There are 11 films with (100) faces that contain arsenic to choose from, and the aim is an electron affinity of 4.2 eV, within 0.1 eV. Each candidate's electron affinity is computed separately at the HSE06 level in VASP 6.6.1. Before these calculations, the structures were relaxed using PBEsol.

The table below lists the band gap of each candidate, taken from calculations carried out previously.

| candidate | crystal structure | film | band gap (eV) |
|---|---|---|---|
| LiMgAs(100) | P4/nmm | 7.9 Å | 0.68 |
| AlIn2As3(100) | Imm2 | 8.4 Å | 1.85 |
| Al5As4P(100) | I-4m2 | 6.0 Å | 0.88 |
| Sr2Zn2SbAsF2(100) | – | 8 Å, Sb at the surface | 1.12 |
| Al5SbAs4(100) | I-4m2 | 8.2 Å | 1.42 |
| Ga5Sb3As2(100) | – | 8 Å, As at the surface | 1.35 |
| Ga3SbAs2(100) | I-4m2 | 6.2 Å | 0.35 |
| Al4GaAs5(100) | I-4 | 9.0 Å | 1.07 |
| AlGa2Sb2As(100) | Imm2 | 8.5 Å | 1.22 |
| NbAs(100) | I4_1md | 3.4 Å | 0.17 |
| SrZnAsF(100) | – | 8 Å, As at the surface | 1.76 |

The choice is guided by earlier results for films with (100) faces that contain arsenic, in which the electron affinity is mostly smaller where the band gap is larger.

Starting with Al5As4P(100), one obtains an electron affinity of 5.0 eV.

This is too high, so a crystal with a larger band gap is taken next: Ga5Sb3As2(100), whose band gap is 1.35 eV. It gives 3.7 eV.

A straight line through the last two results puts the target at a band gap of about 1.17 eV. Of the remaining candidates, Sr2Zn2SbAsF2(100) comes nearest (1.12 eV), and it gives 2.5 eV.

That Sr2Zn2SbAsF2(100) moves the result away from the target indicates that the band gap is only a partial guide. The search is continued. To raise the result, a candidate with a smaller band gap is needed, and Al4GaAs5(100) (1.07 eV) is calculated next, giving 4.2 eV.

The target of 4.2 eV is matched to within the tolerance, and the search among the crystals stops here.